### Matching a target volume per atom within crystals that contain tungsten

Which of 12 crystals that contain tungsten has a volume per atom of 20.6 Å³, within 0.3 Å³? You calculate the volume per atom for one candidate at a time with MACE-MPA-0+D3(BJ) in MACE. Here is the known mean atomic mass of each candidate.

| candidate | mean atomic mass (u) |
|---|---|
| Zn6WO8 (Fm-3m) | 47 |
| AlIn5WO12 (P1) | 51 |
| Ta2WMoO11 (R3m) | 55 |
| WTeS (Pm) | 114 |
| W2SeS3 (P2_1/m) | 90 |
| CsNbWO6 (Imma) | 56 |
| W4SeS7 (Cm) | 87 |
| W2MoSi6 (C222) | 70 |
| WMoS4 (R3m) | 68 |
| WMoSe4 (P-6m2) | 99 |
| WMoS4 (P-3m1) | 68 |
| WSeS (Cm) | 98 |

Among crystals that contain tungsten, those with a higher mean atomic mass mostly have a larger volume per atom in earlier results, and this guides our choice.

WMoS4 (P-3m1) comes first, with a volume per atom of 17.9 Å³.

The result lies below the target. You move to a higher mean atomic mass and pick W4SeS7 (87 u), which yields 18.2 Å³.

Since the value falls short of the target, WMoSe4 comes next, with a higher mean atomic mass of 99 u. It gives 20.5 Å³.

That matches the target of 20.6 Å³, and the search ends after three runs.